**Strain along [001] under uniaxial stress as a handle on the transverse strain of SrS (rock salt)**

Here's a search for the strain along [001] under uniaxial stress at which SrS (rock salt) has a transverse strain of 0.142 % (tolerance 0.010 %). All runs are PBE, done in SIESTA 5.4.2. The calculations can only be done at -1, -0.5, +0.5 and +1 %. Any answer has to come from that set.

At −0.5 %, the first calculation comes out at 0.071 %. The value so far is too low. Since a crystal that is stretched in one direction usually shrinks across it, the next setting to try is −1 %, which gave 0.145 %. That's within the tolerance, so the search is done. For exactly 0.142 %, interpolation between runs gives a setting of about −0.980 %.